## Identifying a crystal with a specified formation energy among crystals that contain nitrogen

The aim is to find which of 12 crystals that contain nitrogen has a formation energy of 0.430 eV/atom, within 0.090 eV/atom. The formation energy is calculated for one candidate at a time with PBE in SIESTA.

From earlier calculations, the volume per atom of each candidate is known. The values are given in the following table.

| candidate | structure | volume per atom (Å³) |
|---|---|---|
| Zr2TiNbN4 | Cmmm | 11.28 |
| Al2Ga4SbN5 | P3m1 | 14.27 |
| InBiN2 | R-3m | 15.49 |
| ZnGeN2 | R-3m | 9.97 |
| HfTi2CN2 | Imm2 | 10.69 |
| AlGaSbN | P-6m2 | 21.76 |
| ZrTaN2 | P-6m2 | 11.44 |
| HfNb5N6 | P-6m2 | 10.97 |
| ScGaN2 | P-4m2 | 13.34 |
| ZrHfN2 | P-6m2 | 12.02 |
| TiSnP2N6 | Imm2 | 13.87 |
| Ti8CN3 | C222 | 12.96 |

The choice was guided by earlier results for crystals that contain nitrogen, in which a larger volume per atom mostly comes with a higher formation energy.

Ti8CN3 is calculated first. Its formation energy is -1.266 eV/atom. The value is below the target, and AlGaSbN, with a larger volume per atom of 21.76 Å³, is tried next. It gives 0.681 eV/atom. Too high a value calls for a smaller volume per atom. The next candidate, InBiN2 with 15.49 Å³, gives 0.431 eV/atom. With this result the search is complete: this crystal is the one required.